Using mBJ in VASP, we calculate the effective hole mass of 10 crystals of three elements one at a time until one reaches 1.62 mₑ, within 0.04 mₑ. All structures had been relaxed with r2SCAN+D3(BJ) before the properties were calculated with a different method. For reference, the table lists the band gap of each candidate, taken from earlier calculations.

```
candidate        band gap (eV)
CdSnO2 (P4mm)              1.3
Th2SeS5 (Pm)               2.2
ThSe2S (Pm)                1.7
MgSnO2 (P4mm)              2.6
Hg2TeO4 (P2/c)             1.4
InSbSe3 (R3m)              0.9
Hg2SO4 (P2/c)              3.0
Th2Se3S3 (Pm)              2.2
Al4Se3S (P3m1)             2.0
In2Se2S (P-3m1)            1.0
```

Since earlier results for crystals of three elements show that a larger band gap mostly comes with a larger effective hole mass, we choose the next candidate with this in mind.

We start with Al4Se3S and obtain an effective hole mass of 0.72 mₑ.

Since the result is below the target, we turn to a crystal with a larger band gap, namely MgSnO2 (2.6 eV). It gives 1.93 mₑ.

That is too high, so the next candidate should have a smaller band gap: Th2SeS5, with 2.2 eV, which gives 1.61 mₑ.

The search is thus finished after three runs, since this crystal is the one we set out to find.